Take Al3Ga5N8 (P3m1). Which strain along [1-100] under uniaxial stress gives it a transverse strain of 0.136 %, to within 0.020 %? We'll find out by running PET-MAD-S 1.6 in UPET. Runs are possible at -1, -0.5, +0.5 and +1 %. That's the full list.

Start with -1 %. It comes out at 0.243 %. The last value was too high. We know a crystal that is stretched in one direction usually shrinks across it. That tells us the side to search. -0.5 % is next, and it gives 0.122 %. That is inside the tolerance. We end the search after two runs. For exactly 0.136 %, interpolation between the runs gives about -0.558 %.